**Dependence of the volume per atom of TaIrGe (half-Heusler) on biaxial strain in the (110) plane**

Calculations with PET-MAD-S 1.6, performed in UPET, are used to determine the biaxial strain in the (110) plane at which TaIrGe (half-Heusler) attains a volume per atom of 17.549 Å³, within 0.040 Å³. No settings other than -2, -1, 0, +1 and +2 % are accessible to calculation.

Starting at 0 %, the calculation gives 17.957 Å³.
At this stage the result was too high. It is known that stretching a crystal usually gives it more volume. Accordingly, the search moved to −1 %, where the calculated value was 17.755 Å³.
Drawing a straight line through the two latest results gives about −2.0 % for the target. The run is made at −2 %, the nearest available setting, and yields 17.551 Å³.
As this is within the tolerance of the target value, no further runs were made. The search required three runs.